The task is to find, among 10 crystals that contain gallium, a crystal with a band gap of 2.552 eV, within 0.100 eV. Candidates are calculated one after another with RPBE in SIESTA. The geometries entering these calculations come from an earlier relaxation with PBEsol.

The table below lists the candidates together with their mean atomic mass, which is already known.

\begin{tabular}{lrr}
\hline
candidate & structure & mean atomic mass (u) \\
\hline
GaHgTe2 & R-3m & 131.38 \\
AlGaAu & R-3m & 97.89 \\
ScGa2In3N6 & Cm & 51.08 \\
Ga2CS & R-3m & 45.88 \\
Ti6GaAs & P-6m2 & 53.98 \\
YAl2GaO6 & Cm & 30.86 \\
AlGaIn2O6 & R3 & 42.23 \\
Sc3Ta3Ga2N2 & Amm2 & 84.52 \\
AlGa5P6 & Pm & 46.79 \\
Ga2O3 & Pbcn & 37.49 \\
\hline
\end{tabular}

In earlier results for crystals that contain gallium, the mean atomic mass and the band gap mostly move in opposite directions: a higher mean atomic mass goes with a smaller band gap. This is used to select the next candidate.

1. Starting with AlGa5P6, the band gap is found to be 1.707 eV.
2. The value is below the target, which points to a lower mean atomic mass. Accordingly, YAl2GaO6 (mean atomic mass 30.86 u) is calculated and gives 3.333 eV.
3. The last two results indicate, by a linear estimate, a mean atomic mass of roughly 38.51 u. Among those left, Ga2O3 with 37.49 u is nearest, and its result is 2.609 eV.

With this value the target of 2.552 eV is met within the tolerance, and this crystal is taken as the one sought.